# The minimum direct gap as a search criterion across crystals of three elements

This search covers 10 crystals of three elements. We seek a minimum direct gap of 1.79 eV within 0.10 eV. Each candidate is calculated in turn with HSE06@PBE in GPAW 26.7.0. The crystal structures were relaxed with PBEsol beforehand. Below, each candidate appears with its known mean atomic mass.

```
candidate  structure  mean atomic mass (u)
BaTa2O6         Pbam                    66
AlGa5P6         P31m                    47
NaInS2          R-3m                    50
Ga2AsP          C2/m                    61
Mg2TeS           R3m                    52
InHO2           Pa-3                    37
Hf2GeN4          R3m                    69
RuSbS         P2_1/c                    85
Zn6SeS5        P-4m2                    53
ZrSi3O8         C2/m                    25
```

This trend holds for crystals of three elements in earlier results: a higher mean atomic mass mostly means a smaller minimum direct gap. It guides the next choice.

The search begins with Zn6SeS5, which gives 3.09 eV. Since the value is too high, we try BaTa2O6. Its mean atomic mass of 66 u is higher. The result is 5.31 eV. Against expectation, BaTa2O6 moved the result away from the target. Mean atomic mass is only part of the picture. The search continues. Since the value is too high, we try RuSbS. Its mean atomic mass of 85 u is higher. The result is 1.81 eV. The tolerance is met. The search is complete after three runs.